What pressure gives Mg5ZnO6 (Cmmm) a minimum direct gap of 4.942 eV, within 0.020 eV? r2SCAN calculations in VASP 6.6.1 provide the answer. These calculations use structures previously relaxed with PBEsol. The choice is limited to 0, 2.5, 5 and 7.5 GPa, since runs are possible only there.

A first run at 0 GPa yields 4.684 eV. Too low at the end of the range: the first run leaves only one side to search. Running 2.5 GPa next gives 4.821 eV. A linear estimate from the last two runs puts the target near 4.7 GPa. The closest available setting is 5 GPa, which gives 4.952 eV. This meets the target of 4.942 eV within the tolerance after three runs.